# Which strain along [0001] under uniaxial stress gives TiVCN (R3m) the desired volume per atom

The goal is a volume per atom of 9.04 Å³ for TiVCN (R3m), within 0.01 Å³. We vary the strain along [0001] under uniaxial stress and calculate with PBEsol in CP2K. Calculations are available only at -1.2, 0, +1.2 and +2.4 %.

A first run at 0 % yields 9.09 Å³. The current result is too high. It is known that stretching a crystal usually gives it more volume. The search therefore moves to -1.2 %, which gives 9.03 Å³. The target is reached within the tolerance. In total, two runs were made.